For CoMo2S4 (C2/m), the biaxial strain in the (010) plane giving a density of 5.79 g/cm³ within 0.01 g/cm³ is located with PET-OMat-S calculations in UPET 0.3.1. Calculations are available only at -1, 0, +1 and +2 %.

At +2 %, the first run yields 5.71 g/cm³. As stretching a crystal usually lowers its density and the result so far is too low, the search moves to 0 %, giving 5.89 g/cm³.

A straight line through the last two runs reaches the target at about +1.1 %. The nearest available setting, +1 %, gives 5.80 g/cm³. The result matches the target of 5.79 g/cm³ within tolerance, and no further runs are needed.